Among 14 crystals of space group I-42d, we want one whose mean nearest-neighbour distance comes to 2.68 Å, within 0.04 Å. Calculations run one candidate at a time with PBEsol in VASP. The following table gives the known mean atomic mass of each candidate.

\begin{tabular}{lr}
\hline
candidate & mean atomic mass (u) \\
\hline
Zr2SiN4 & 38.1 \\
MgGeSb2 & 85.1 \\
AlAuS2 & 72.0 \\
ZrS2 & 51.8 \\
RbInS2 & 66.1 \\
KInS2 & 54.5 \\
B2CS & 16.4 \\
MgSnP2 & 51.2 \\
NaInS2 & 50.5 \\
GePbAs2 & 107.4 \\
ZnBeSe2 & 58.1 \\
ZnBeO2 & 26.6 \\
MgSiP2 & 28.6 \\
Ga2GeS & 61.0 \\
\hline
\end{tabular}

For crystals of space group I-42d, earlier calculations suggest that the mean atomic mass and the mean nearest-neighbour distance tend to rise together: a higher mean atomic mass mostly means a larger mean nearest-neighbour distance. That guides which candidate to try.

Our first calculation is for NaInS2 and gives 2.54 Å.

Below the target. Ga2GeS has a higher mean atomic mass, 61.0 u, and gives 2.42 Å.

With Ga2GeS, the result went the wrong way despite the rule of thumb. The mean atomic mass is not the whole story, but we continue. With the result too low, the search moved to a higher mean atomic mass: MgGeSb2 (85.1 u), which gave 2.69 Å.

That matches the target of 2.68 Å, and the search ends after three runs.